## Finding the share of O replaced by S that gives AlInO3 (R32) the wanted effective electron mass

Target for AlInO3 (R32): an effective electron mass of 0.146 mₑ, within 0.004 mₑ. I change the share of O replaced by S and calculate each setting with WC in SIESTA 5.4.2. All geometries come from an earlier relaxation with PBEsol. I can only run the calculations at 0, 33.3, 83.3 and 100 %.

I started at 100 % and got 0.134 mₑ. My starting point was already at the end of the range, and the result there was too low. That leaves only one direction to go, so the next run was 33.3 %, which gave 0.250 mₑ. I picked 83.3 %, between 33.3 % and 100 %, because the target lies between their results. It gives 0.143 mₑ. This is within tolerance, so the search ends after three runs.